Target: band gap of HfO2 (P4_2/nmc) equal to 4.56 eV within 0.02 eV, varying biaxial strain in the (001) plane. Method r2SCAN, code Quantum ESPRESSO 7.5. Before these calculations, all crystal structures were relaxed with PBE. The setting can only take the values -0.75, 0, +0.75 and +1.5 %.

A first run at 0 % yields 4.81 eV.

Above the target, and one run cannot tell which way to move. At +0.75 %: 4.71 eV.

A straight-line estimate through the last two runs gives about +1.88 %. Running the nearest setting, +1.5 %, yields 4.55 eV.

That is within the tolerance of the target, so the search stops here after three runs.